At what biaxial strain in the (010) plane does Sc2Al2InN5 (C2/m) reach a density of 5.234 g/cm³, to within 0.008 g/cm³? Calculations with PBEsol in VASP can settle this. Only the following settings are available for the runs: -1, -0.5, 0, +0.5 and +1 %.

The first run, at +0.5 %, gives 5.218 g/cm³. At this point the result is too low. The physics helps here: stretching a crystal usually lowers its density. So −0.5 % is the sensible next step, and it returns 5.300 g/cm³. The results at −0.5 % and +0.5 % fall on either side of the target. A run at 0 %, between the two, gives 5.258 g/cm³. So the search finishes without a setting that works. The target 5.234 g/cm³ lies between the values for the adjacent settings 0 % and +0.5 %, and neither is within tolerance. +0.5 % is the nearer of the two at 5.218 g/cm³. Drawing a straight line between them gives an estimate of about +0.30 %.